I was looking for one among 12 crystals of space group Imm2 that contain nitrogen with a minimum direct gap of 2.674 eV, to within 0.100 eV. Each candidate was calculated in turn in VASP 6.6.1 using r2SCAN.

The table below lists the mean nearest-neighbour distance of each candidate, taken from earlier calculations.

| candidate | mean nearest-neighbour distance (Å) |
|---|---|
| Ga3P2N | 2.1031 |
| SrGe6N8 | 1.8838 |
| Al2GaN3 | 1.8964 |
| Al3As2N | 2.0968 |
| B3P2N | 1.7235 |
| YScBN3 | 1.9312 |
| Si3Ge3N8 | 1.8532 |
| Ga3AsPN | 2.2140 |
| Sc3AlN4 | 2.0502 |
| Al4GaP4N | 2.1869 |
| YGa3InN5 | 2.1441 |
| Hf2Al3C2N3 | 2.1129 |

I relied on a trend seen in earlier results for crystals of space group Imm2 that contain nitrogen: a larger mean nearest-neighbour distance mostly came with a smaller minimum direct gap.

The search began with Hf2Al3C2N3, for which I got 0.548 eV.

That was too low, so I took a crystal with a smaller mean nearest-neighbour distance next: Si3Ge3N8, with a mean nearest-neighbour distance of 1.8532 Å. It gave 2.693 eV.

With this crystal inside the tolerance, the search was complete after two runs.